Among 13 point defects in crystals that contain aluminium, one with a maximum gap near the Fermi level of 2.26 eV within 0.08 eV is sought. Each candidate is calculated separately using PBE in VASP. The table below lists the distance to the site's neighbours of each candidate, taken from earlier calculations.

```
candidate   crystal structure                                                                 defect  mean distance to neighbours (Å)
AlGa4B3N8                Pmm2                                             Cd-doped, cell of 32 atoms                           2.1121
AlCuS2                  I-42d                                              I-doped, cell of 32 atoms                           2.9960
AlSb                   Cmc2_1  Si-doped, +1.2% biaxial strain in the (11-20) plane, cell of 32 atoms                           2.7098
Sr3AlAs3                 Cmce                                             Ga-doped, cell of 28 atoms                           2.5370
Al3Sb2As                 P3m1                                             Te-doped, cell of 36 atoms                           2.7613
Y2Sc2AlN5                  Cm                                                               16.7% Pb                           2.4952
Al2O3                    R-3c                                             Sc-doped, cell of 40 atoms                           2.0761
GaAlP2                    R3m                                                               14.3% Si                           2.3007
Al3SbAs2                 Imm2                                             Zn-doped, cell of 30 atoms                           2.5334
Al3Ga2InN6                 Cm                                             Ge-doped, cell of 36 atoms                           1.9162
Al3Ga3AsP5                 Cm                                             Pb-doped, cell of 24 atoms                           2.6897
Al2GaSb3                 P3m1                                                               5.56% Zn                           2.6537
Al2SeS                      –                                       P-doped, sheet, cell of 36 atoms                           2.3158
```

The choice was guided by earlier results for point defects in crystals that contain aluminium, in which a larger distance to the site's neighbours mostly comes with a smaller maximum gap near the Fermi level.

The first candidate is Pb-doped Al3Ga3AsP5, with a maximum gap near the Fermi level of 0.40 eV. The value is below the target, and GaAlP2 with 14.3% Si, with a smaller distance to the site's neighbours of 2.3007 Å, is tried next. It gives 1.57 eV. A straight line through the last two results puts the target at a distance to the site's neighbours of about 2.0713 Å. Of the crystals left, Sc-doped Al2O3 comes nearest, at 2.0761 Å, and gives 5.58 eV. Since the value is too high, the next candidate should have a larger distance to the site's neighbours. Cd-doped AlGa4B3N8 (2.1121 Å) is chosen and gives 2.13 eV. Based on the results and the rule used to guide the search, the crystal sought should have a distance to the site's neighbours between 2.0761 Å and 2.1121 Å. None of the remaining candidates falls within these limits, so the search was stopped. The nearest value came from Cd-doped AlGa4B3N8 (2.13 eV).